This entry records the search for a crystal, among 9 crystals of three elements, with an effective hole mass of 3.020 mₑ, within 0.100 mₑ. The effective hole mass is calculated with PBEsol in VASP, one candidate at a time. The table below shows the band gap of each candidate, as obtained in earlier calculations.

| candidate | band gap (eV) |
|---|---|
| MgZn3O4 (I-42m) | 1.26 |
| Li7AgO4 (R-3m) | 2.26 |
| WTeO6 (R32) | 1.70 |
| ScAl3N4 (P3m1) | 3.01 |
| AgAsO2 (C2/m) | 1.81 |
| Hf3Sn3N8 (Imm2) | 1.12 |
| RbBr2F (P4/mmm) | 1.45 |
| ZnSnO2 (Cm) | 1.22 |
| ZnIn2S4 (P-42m) | 1.46 |

In earlier results for crystals of three elements, those with a larger band gap have, for the most part, a larger effective hole mass. The selection of candidates takes this into account.

For the first candidate, Hf3Sn3N8, the calculation yields 0.615 mₑ. With the value too low, AgAsO2 is chosen next for its larger band gap of 1.81 eV. The calculation returns 3.077 mₑ. The result is within the tolerance, and the search ends with this crystal.